We have 10 crystals that contain lanthanum. We want one with an effective hole mass of 0.790 mₑ, give or take 0.050 mₑ. Each candidate is calculated in turn, using PBEsol in GPAW 26.7.0. The table below lists the band gap for each candidate. These values come from earlier calculations.

| candidate | band gap (eV) |
|---|---|
| LaY2NbO7 (Cmcm) | 3.005 |
| La2TaNbO8 (P2) | 3.514 |
| NaCaLaBr6 (P312) | 3.834 |
| BaLaBiI8 (C2) | 1.161 |
| LaYO3 (P-3m1) | 3.871 |
| NaLaCd4P4 (P2/m) | 0.828 |
| BaLaBiCl8 (C2) | 3.136 |
| La2ScAlO6 (P-6m2) | 3.204 |
| LaAl2FeO6 (I-42m) | 0.562 |
| La8TeSe2SO8 (C2/m) | 2.130 |

In earlier results for crystals that contain lanthanum, band gap and effective hole mass mostly rise together. So we pick candidates by their band gap.

The first candidate is NaLaCd4P4. Its effective hole mass comes out at 0.214 mₑ.

With the result below the target, the search moved to BaLaBiI8, whose band gap is larger at 1.161 eV, and obtained 0.808 mₑ.

That is our crystal. In total we made two runs.